# Screening crystals that contain titanium for a target mean nearest-neighbour distance

Which of 11 crystals that contain titanium has a mean nearest-neighbour distance of 2.6054 Å, within 0.0300 Å? The mean nearest-neighbour distance is calculated with PBE in GPAW, one candidate at a time.

For all candidates, the mean atomic mass is known in advance:

| candidate | structure | mean atomic mass (u) |
|---|---|---|
| TiPtSn | half-Heusler | 120.6 |
| TiNbO4 | Pmn2_1 | 34.1 |
| Ti2BrN | Pmm2 | 47.4 |
| BaTi2PbO6 | P4mm | 53.6 |
| Hf3TiAl2C2 | P-3m1 | 82.7 |
| Ti4AlN3 | P6_3/mmc | 32.6 |
| ZrTi3N4 | Pm-3m | 36.4 |
| TiNbAl4 | F222 | 41.5 |
| Ti3SiO8 | Immm | 25.0 |
| TiSiGe | P2 | 49.5 |
| ZrHf2TiSe8 | C222 | 94.0 |

Guide for the choice: in earlier results for crystals that contain titanium, the mean nearest-neighbour distance was mostly larger where the mean atomic mass was higher. We start with BaTi2PbO6 and obtain 2.0480 Å. Since that is too low, TiPtSn, with a higher mean atomic mass of 120.6 u, is next. Result: 2.6953 Å. The value exceeds the target, so the next candidate has a lower mean atomic mass. ZrHf2TiSe8, at 94.0 u, gives 2.6054 Å. This crystal matches the target value 2.6054 Å, so the search stops after three runs.